At which biaxial strain in the (10-10) plane does Mn4HgPb (P-6m2) have a volume per atom of 16.4 Å³, within 0.1 Å³? To be answered by PBEsol calculations in SIESTA 5.4.2. Runs are available only at -2.4, -1.2, 0, +1.2 and +2.4 %.

Run 1, at 0 %: 16.1 Å³.

Value so far is too low. Since stretching a crystal usually gives it more volume, the next setting is +1.2 %, which gives 16.4 Å³. This is within the tolerance around the target of 16.4 Å³, so the search ends here after two runs.